Question: at which biaxial strain in the (100) plane does the in-plane stress of TiSi2GeO8 (Immm) reach 4.309 GPa, within 0.900 GPa? Calculations with rigid-ion Morse in LAMMPS 22 Jul 2025 answer it. Runs are possible only at -2, -1, +1 and +2 %.

We start at −2 % and get −10.228 GPa. The value so far is too low. Since more stretching needs more tensile stress, the next run uses +1 %. It gives 4.271 GPa. This lies within the tolerance, so the search ends after two runs.